The question was which of 10 crystals that contain tin would reach a density of 9.270 g/cm³, to within 0.200 g/cm³. To answer it, the density was calculated for one candidate after another with PBE, using VASP 6.6.1.

The table below gives the mean atomic mass of every candidate, which was known before the search.

```
candidate  structure  mean atomic mass (u)
SrSnP          P-6m2                    79
WSnSe5          I4mm                   100
MgSnO2        P2_1/m                    44
Sn4Se3S       P4/mmm                    93
ZnCdSn2O4         Cm                    60
La2SnS5         Pbam                    70
Au6GeSn         Pmm2                   172
CuAgSn2        P-6m2                   102
Si3SnO8         P2/m                    28
TiGe2SnO6        R3m                    41
```

Earlier results showed a trend for crystals that contain tin: those with a higher mean atomic mass mostly had a higher density. This guided which candidate was tried. For the first candidate, ZnCdSn2O4, the density was 5.327 g/cm³. The value was too low. The next candidate therefore had a higher mean atomic mass: CuAgSn2, with 102 u, which gave 7.850 g/cm³. Since the result was below the target, I moved to a higher mean atomic mass and took Au6GeSn (172 u). This gave 15.053 g/cm³. The search was stopped because no untried candidate had a mean atomic mass between 102 u and 172 u, which was the range where the results and the search rule placed the wanted crystal. The nearest value found was 7.850 g/cm³, for CuAgSn2.